## Which of the crystals that contain silicon has the wanted band gap

This entry searches 16 crystals that contain silicon for a band gap of 8.5 eV, within 0.2 eV. Each candidate is calculated in turn with LC-ωPBE in VASP. r2SCAN was used for the preceding structure relaxation. Known values of mean atomic mass for the candidates:

\begin{tabular}{lr}
\hline
candidate & mean atomic mass (u) \\
\hline
SiSe2 (I-42d) & 62.0 \\
SiGe (zinc blende) & 50.4 \\
SiC (zinc blende) & 20.0 \\
Cu2SiSe3 (Cc) & 65.3 \\
SiTe2 (I-42d) & 94.4 \\
ZrSiO4 (I4\_1/amd) & 30.6 \\
ZrSi3C4 (Amm2) & 27.9 \\
SrSiO3 (cubic perovskite) & 32.7 \\
SiS2 (I-42d) & 30.7 \\
SiPbO3 (cubic perovskite) & 56.7 \\
SiC (R3m) & 20.0 \\
ZnSiP2 (P-4m2) & 38.9 \\
TiSi3C4 (Amm2) & 22.5 \\
SiSn (zinc blende) & 73.4 \\
HfSi3C4 (Amm2) & 38.8 \\
SiC (P6\_3mc) & 20.0 \\
\hline
\end{tabular}

Earlier data on crystals that contain silicon link the mean atomic mass to the band gap. A higher mean atomic mass there mostly means a smaller band gap. This directs the search. The first run is for SiSn. Its band gap is 5.1 eV. The value falls short. Moving to a lower mean atomic mass, the next candidate is SrSiO3 (32.7 u). It gives 10.5 eV. By a straight line through the last two results, the target lies at a mean atomic mass of about 47.8 u. Among those not yet calculated, SiGe is closest, with 50.4 u. Its result is 5.3 eV. A linear estimate from the last two results gives a mean atomic mass of about 39.5 u. The closest remaining candidate is ZnSiP2, at 38.9 u. The result is 6.1 eV. Below the target. The search turns to HfSi3C4, whose mean atomic mass is 38.8 u, a lower value. Its result is 6.8 eV. This search ends with no crystal found. It used five runs. The wanted mean atomic mass is expected between 32.7 u and 38.8 u, based on the results and the search rule. The candidates not yet computed all fall outside that range. The best result is 6.8 eV, obtained for HfSi3C4.